Pressure needed for the target heat capacity at 300 K of CdF2 (fluorite)

At which pressure does the heat capacity at 300 K of CdF2 (fluorite) come to 22.08 J/(K·mol of atoms), within 0.06 J/(K·mol of atoms)? We answer this with PBEsol calculations in Quantum ESPRESSO 7.5. The available settings are limited to 0, 2.5, 5 and 10 GPa.

We start at 0 GPa and obtain 23.24 J/(K·mol of atoms).
Since the first run, at an extreme setting, came out too high, settings on only one side are left. Next: 5 GPa, giving 22.57 J/(K·mol of atoms).
A straight line through the last two results meets the target at about 8.7 GPa, so we run at the nearest available setting, 10 GPa, and get 22.08 J/(K·mol of atoms).
This is within tolerance of the target, so the search ends.